Here we search for the biaxial strain in the (001) plane that gives YInN2 (P4/mmm) an in-plane stress of -5.39 GPa, within 0.80 GPa, using PBEsol in VASP. Keep in mind that runs can be done at -2, -1, +1 and +2 % and nowhere in between.

The search begins at -1 %, which gives -3.58 GPa. The value is too high. Since more stretching needs more tensile stress, the next setting to try is -2 %, which gives -7.71 GPa. Neither -2 % nor -1 % lands within the tolerance, although their results lie on either side of -5.39 GPa. Of the two, -1 % comes closest, with -3.58 GPa. Linear interpolation suggests the target would be met at about -1.4 %.